The target is a gap between filled and empty levels of 2.156 eV for BaI2 (P-62m), with a tolerance of 0.040 eV. The setting to be varied is the share of I replaced by Te. All runs use PBE0 in VASP. The crystal structures had been relaxed beforehand with PBEsol. Runs are possible at 0, 5.56, 8.33 and 16.67 %, and at no other setting.

The search starts at 16.67 %, which gives 1.840 eV. The value from the first run is too low. That run used the outermost setting, so nothing lies further in that direction. We therefore turn to 5.56 %, and obtain 2.245 eV. A straight line through the two latest results suggests about 8.0 %. Since 8.33 % is the nearest setting, we run there. It gives 2.151 eV. The result is close enough to 2.156 eV. The search is complete after three runs.

The following table summarises the runs. The order is that in which they were carried out.

```
share replaced (%),gap between filled and empty levels (eV)
16.67,1.840
5.56,2.245
8.33,2.151
```